At which pressure does the maximum zone-centre phonon frequency without LO shift of Mg3BiAs2P (P-6m2) come to 420 cm⁻¹, within 1 cm⁻¹? We determine this with PBEsol in VASP 6.6.1. Calculations are possible at 0, 0.5, 1, 1.5 and 2 GPa and at no intermediate or further settings.

The first run, at 0 GPa, gives 408 cm⁻¹. A first result below the target at the outermost setting leaves only one direction open. The search therefore turns to 0.5 GPa and finds 415 cm⁻¹. A straight line through the last two runs reaches the target at about 0.86 GPa. The nearest available setting is 1 GPa, and it gives 421 cm⁻¹. This lies within the tolerance of the target, so the search ends.